An electron affinity of 3.78 eV, to within 0.08 eV, is sought among 14 films that contain selenium. Each candidate in turn is calculated with rSCAN in VASP. Before these calculations, the crystal structures were relaxed with PBE.

Earlier calculations provide the band gap of every candidate, as listed in the following table.

```
candidate          crystal structure                     film  band gap (eV)
BaPbSeS(11-20)                   R3m                    9.0 Å          2.204
Sb2Te2Se(010)                     Pm                   14.7 Å          0.483
Mg2GeSe3(11-20)                P-3m1                    7.9 Å          1.494
Pb5Se4S(100)                    Immm                    8.7 Å          1.368
Mg5Se2S3(11-20)                  R3m                    6.2 Å          3.359
Ge2SnTe2Se(11-20)               P3m1                    4.2 Å          0.972
MgHg2Te2Se(100)                I-4m2                    9.2 Å          1.103
BeSe(11-20)                 wurtzite                    3.7 Å          4.265
Na2Se(110)              antifluorite                   19.4 Å          2.363
RuTeSe(100)                   Pmn2_1                    9.9 Å          0.174
Zr2Ti2SeO7(100)                    –   8 Å, Se at the surface          2.767
Pb5SeS4(010)                    C2/m                    4.3 Å          2.003
ZrHfSeO3(010)                      –  10 Å, Se at the surface          2.201
PbSe(110)                  rock salt                   13.2 Å          1.185
```

In earlier results for films that contain selenium, a smaller electron affinity was mostly found where the band gap was larger. This relation, limited to films that contain selenium, is used to select candidates. The first calculation, for Mg2GeSe3(11-20), yields 3.62 eV. The result is below the target, which points to a crystal with a smaller band gap. Pb5Se4S(100), whose band gap is 1.368 eV, gives 3.65 eV. Too low, so the search moves to a smaller band gap. MgHg2Te2Se(100), at 1.103 eV, yields 4.51 eV. Joining the last two results by a straight line gives a band gap of about 1.328 eV for the target. PbSe(110), with 1.185 eV, is the closest of those remaining and gives 3.73 eV. Being within the tolerance, this crystal satisfies the search, and no further candidates are examined.